This section determines the number of layers at which SnSe (Pnma) attains a band gap of 0.673 eV, within 0.010 eV, using LDA calculations carried out in FLEUR. Before these calculations, all structures were relaxed with rev-vdW-DF2. Calculations are available at 1, 2, 3 and 4 layers and at no other settings.

The search opens with a run at 2 layers, which gives 0.726 eV. With only one value, and that one above the target, the direction of the next step is not yet known. A run at 1 layer is therefore added, giving 0.834 eV. Because that step led away from the target, the next run goes to the other side, at 3 layers. It gives 0.666 eV. That is close enough to the target of 0.673 eV, so no further run is needed.